Among 15 crystals that contain lithium, a crystal with a mean nearest-neighbour distance of 2.9110 Å within 0.0400 Å is sought. The mean nearest-neighbour distance is calculated for one candidate at a time, with r2SCAN in VASP 6.6.1. For every candidate, the mean atomic mass is available in advance, as listed here.

```
candidate,structure,mean atomic mass (u)
LiBeP,P4/nmm,15.64
Li4Mg2SnPb,R-3m,50.28
Li3NbO4,I-43m,22.22
Li6AsPO8,P23,17.22
Li12Bi3Sb,Pm-3m,52.00
Li2S,antifluorite,15.31
LiTa2O5,Pnma,56.10
Li4PH,I4_1/a,9.96
Na3LiBr4,P-43m,49.44
Li4NiRu3O8,R-3m,32.35
Li2MgSnSe2S2,Pc,47.37
Li3Ag3Sn2,R3m,72.73
Na3LiI4,P-43m,72.94
Li2PdI6,I4/mmm,97.97
Li2CuF4,P2_1/c,21.92
```

For crystals that contain lithium, earlier results indicate that the mean nearest-neighbour distance is mostly larger where the mean atomic mass is higher. Candidates are chosen accordingly.

The mean nearest-neighbour distance of Li12Bi3Sb, taken first, comes out as 2.8656 Å.

As the last value lies below the target, Li3Ag3Sn2, with a higher mean atomic mass of 72.73 u, follows. It yields 2.8227 Å.

The value obtained for Li3Ag3Sn2 moved in the wrong direction, so the mean atomic mass alone does not decide the outcome. Further candidates are calculated. A higher mean atomic mass is sought because the last value is too low. The candidate Na3LiI4 (72.94 u) is taken and gives 2.8945 Å.

The crystal sought is thereby found, and no further candidates are examined.